Setting the volume per atom of GaCuO2 (R-3m) by pressure

For GaCuO2 (R-3m), the pressure is sought that brings the volume per atom to 10.318 Å³, within 0.050 Å³, using PET-OMAD-S calculations in UPET 0.3.1. No setting other than 0, 5, 10, 15 and 20 GPa can be run.

The first run, at 0 GPa, gives 10.909 Å³.

The value so far is too high. Since pressure lowers the volume per atom, the next run uses 10 GPa, which gives 10.298 Å³. This matches the target within the tolerance. The search ends here, after two runs.